Finding a crystal with a given maximum zone-centre phonon frequency without LO shift among crystals that contain hafnium

We have 12 crystals that contain hafnium and want the one with a maximum zone-centre phonon frequency without LO shift of 732.8 cm⁻¹, allowing 20.0 cm⁻¹. The maximum zone-centre phonon frequency without LO shift is calculated with PBEsol in VASP 6.6.1 for one candidate at a time.

We start from the volume per atom of each candidate, which earlier calculations provide. The values are collected below.

| candidate | structure | volume per atom (Å³) |
|---|---|---|
| HfTiSn2O8 | P-1 | 11.8 |
| HfSnSO | P3m1 | 18.0 |
| HfPdSi | Pnma | 15.7 |
| Hf2NiPtSn2 | R3m | 19.6 |
| LaHfN2 | R-3m | 13.9 |
| BaHf2SnO6 | P4/mmm | 14.0 |
| ZrHfSn2O6 | P4/mmm | 13.9 |
| HfTaC2 | P4/mmm | 11.5 |
| HfO2 | I4_1/amd | 13.8 |
| ZrHfC2 | P4/mmm | 12.5 |
| HfSi3O8 | C222 | 9.9 |
| HfGaPd2 | Heusler | 15.9 |

For crystals that contain hafnium, a larger volume per atom mostly goes with a lower maximum zone-centre phonon frequency without LO shift, according to earlier results. This helps us decide which candidate to try.

First we calculate HfPdSi and obtain 369.0 cm⁻¹.

That is too low, so the next candidate should have a smaller volume per atom: HfTaC2, with 11.5 Å³. It gives 646.6 cm⁻¹.

A straight line through the last two results puts the target at a volume per atom of about 10.2 Å³. Of the remaining candidates, HfSi3O8 (9.9 Å³) comes nearest, and it gives 932.3 cm⁻¹.

The search ends here without a hit. The rule that guided it, combined with what we computed, points to a volume per atom somewhere from 9.9 Å³ to 11.5 Å³. There is no untried candidate in that interval, so we stop. For the record, the closest result was the one for HfTaC2, at 646.6 cm⁻¹.